Here the question is at what pressure the mean nearest-neighbour distance of SiPbP2 (P3m1) comes to 2.345 Å within 0.003 Å, and it is answered by optB88-vdW calculations run in SIESTA. Only the settings 0, 2, 4 and 8 GPa were accessible in the calculations.

Starting at 0 GPa, the calculation yields 2.394 Å.

It is known that pressure usually brings the atoms closer together. With the current value too high, 2 GPa is chosen next and yields 2.375 Å.

From a straight line through the two most recent results, the target should be met at roughly 5.2 GPa. At 4 GPa, the nearest available setting, the result is 2.362 Å.

The linear estimate based on the last two runs is about 6.6 GPa. Running at the nearest available setting, 8 GPa, yields 2.344 Å.

Since this is within the tolerance, no further runs are needed, and the search is complete after four runs.